# Among crystals of space group I-4m2: a crystal with a specified mean nearest-neighbour distance

One candidate at a time, the mean nearest-neighbour distance of 12 crystals of space group I-4m2 is calculated with PBEsol in the unnamed code until one comes to 2.758 Å within 0.030 Å. Known values of mean atomic mass for all candidates are as follows.

| candidate | mean atomic mass (u) |
|---|---|
| Ga5In3Sb8 | 104.20 |
| PdPtSi | 109.86 |
| LiIn2BiSe2 | 100.58 |
| TiSiN | 29.99 |
| TiCu2Ag | 70.71 |
| Hf2NbMoN4 | 75.23 |
| NbVC | 51.95 |
| LaNb2CuO7 | 45.48 |
| HfTi2MoN4 | 53.28 |
| Mg2CdHg2Te5 | 120.02 |
| Al2CuAsSe2 | 58.40 |
| Ga3In5Sb8 | 109.83 |

Among crystals of space group I-4m2, a higher mean atomic mass has mostly gone with a larger mean nearest-neighbour distance in earlier results. The choice follows this.

1. A first calculation, for Hf2NbMoN4, gives 2.198 Å.
2. The last result is too low, so a crystal with a higher mean atomic mass comes next: Mg2CdHg2Te5, at 120.02 u. It gives 2.797 Å.
3. By a linear estimate, the target corresponds to a mean atomic mass of about 117.10 u. Of the remaining candidates, PdPtSi is closest at 109.86 u. Its result is 2.453 Å.

Search closed without a match. On the results so far and the rule guiding the search, the wanted crystal should have a mean atomic mass between 109.86 u and 120.02 u, but none of the untried candidates falls within that range. The nearest result was that of Mg2CdHg2Te5, at 2.797 Å.